For Ba3ZrTi2O9 (P4/mmm), we looked for the biaxial strain in the (001) plane at which the density was 6.076 g/cm³, give or take 0.010 g/cm³. We ran rigid-ion Morse in LAMMPS 22 Jul 2025 at one setting after another. We could only run calculations at -3.6, -2.4, -1.2 and 0 %, so we limited the search to these settings.

At -2.4 %, the first calculation gave 6.245 g/cm³. We were too high at this stage. Since stretching a crystal usually lowers its density, we moved to -1.2 %, on the side that should correct this. That run gave 6.162 g/cm³. From the last two points, a straight line gave about 0.0 % for the target. The nearest available setting was 0 %. It gave 6.076 g/cm³. This met the target of 6.076 g/cm³ within the tolerance, so we stopped.